Finding the biaxial strain in the (100) plane that gives SiSe2 (Ibam) a desired minimum direct gap

For SiSe2 (Ibam), the biaxial strain in the (100) plane is sought at which its minimum direct gap comes to 1.97 eV, within 0.01 eV, by means of PBEsol+D3(BJ) calculations performed with GPAW. The geometries were not relaxed anew here, but taken from an earlier relaxation with r2SCAN+D3(BJ). Calculations are available only at -1.5, 0, +1.5 and +3 %, so the answer can be given only in terms of these settings.

Starting at +3 %, the first run returns 2.04 eV. The opening run used a setting at the limit of the range, and its value turned out to be too high. This left only one side of the range open, so the search moved on to 0 %, where the value was 1.88 eV. The last two runs, joined by a straight line, suggest that the target lies at about +1.7 %. The next run therefore uses +1.5 %, the nearest setting available, and gives 1.97 eV. With this value inside the tolerance, the search is complete, having taken three runs in total.

For reference, the table that follows lists every run discussed so far, arranged in the sequence in which it was performed.

| strain (%) | minimum direct gap (eV) |
|---|---|
| 3 | 2.04 |
| 0 | 1.88 |
| 1.5 | 1.97 |